### Step by step: choosing the pressure for a wanted density in Li4GaBSb2 (R-3m)

Using PET-MAD-S 1.6 in UPET 0.3.1, we will search for the pressure at which the density of Li4GaBSb2 (R-3m) comes to 4.2 g/cm³, allowing a deviation of 0.1 g/cm³. In this tutorial, the only settings we can run are 0, 1.5, 3 and 6 GPa.

Our first try is at 3 GPa, and it gives 4.5 g/cm³. So far the value is too high. Since pressure raises the density, the next setting should lie on the side this points to, so we try 0 GPa. It gives 4.2 g/cm³. That is within the tolerance of the target, so the search is finished.